Here the question is which crystal among 12 crystals of space group I-4m2 reaches a maximum zone-centre phonon frequency without LO shift of 330.59 cm⁻¹, within 30.00 cm⁻¹. We calculate the maximum zone-centre phonon frequency without LO shift candidate by candidate with PBEsol in VASP 6.6.1.

For every candidate the mean nearest-neighbour distance is known from earlier calculations, and the table below summarises these values.

```json
[
  {"candidate": "Al2GaP2N", "mean nearest-neighbour distance (Å)": 2.1555},
  {"candidate": "AlB2Sb3", "mean nearest-neighbour distance (Å)": 2.3638},
  {"candidate": "Al2BAs2P", "mean nearest-neighbour distance (Å)": 2.2574},
  {"candidate": "Lu2H2C", "mean nearest-neighbour distance (Å)": 2.1152},
  {"candidate": "Cu2PtRh", "mean nearest-neighbour distance (Å)": 2.6366},
  {"candidate": "Sc2AgAsSe2", "mean nearest-neighbour distance (Å)": 2.5788},
  {"candidate": "LuNbSi2O8", "mean nearest-neighbour distance (Å)": 1.7138},
  {"candidate": "TaVO4", "mean nearest-neighbour distance (Å)": 1.9751},
  {"candidate": "AlIn2As2N", "mean nearest-neighbour distance (Å)": 2.3412},
  {"candidate": "Ga3As2P", "mean nearest-neighbour distance (Å)": 2.4095},
  {"candidate": "Al2GaAs2N", "mean nearest-neighbour distance (Å)": 2.2083},
  {"candidate": "Zn3Hg2SeS4", "mean nearest-neighbour distance (Å)": 2.4083}
]
```

Among crystals of space group I-4m2, earlier results show that the maximum zone-centre phonon frequency without LO shift is mostly lower when the mean nearest-neighbour distance is larger, which gives us a sensible order in which to test the candidates. The first candidate is Lu2H2C, and the calculation gives 1648.73 cm⁻¹. Because the value is above the target, we look for a larger mean nearest-neighbour distance and take Sc2AgAsSe2 (2.5788 Å). Its result is 268.73 cm⁻¹. Since we are below the target, the next candidate should have a smaller mean nearest-neighbour distance. We choose Ga3As2P, whose mean nearest-neighbour distance is 2.4095 Å, and get 347.23 cm⁻¹. This crystal is therefore the one we were looking for, and the search ends here.